## Finding the share of Te replaced by Se that gives GeTe (R3m) a chosen bulk modulus

The task is to find the share of Te replaced by Se that brings the bulk modulus of GeTe (R3m) to 43.0 GPa, within 0.3 GPa. Each run is a PBEsol calculation in the unnamed code. Runs are available only at 0, 25, 50, 75 and 100 %.

First run: at 100 %, the result is 51.9 GPa. The first run used an extreme setting. Its value is too high. Only settings on one side remain. The next run uses 50 %. It gives 44.8 GPa.

The direction was correct. The step was too short. At 0 %, further along, the value is 42.4 GPa. One result at 0 % and one at 50 % enclose the target. The next setting, 25 %, lies in between. It yields 43.9 GPa. No available setting meets the target of 43.0 GPa. The neighbours 0 % and 25 % bracket it. Both results miss by more than the tolerance. The nearer one is 0 %, at 42.4 GPa. Between the two, a straight line crosses the target near 10 %.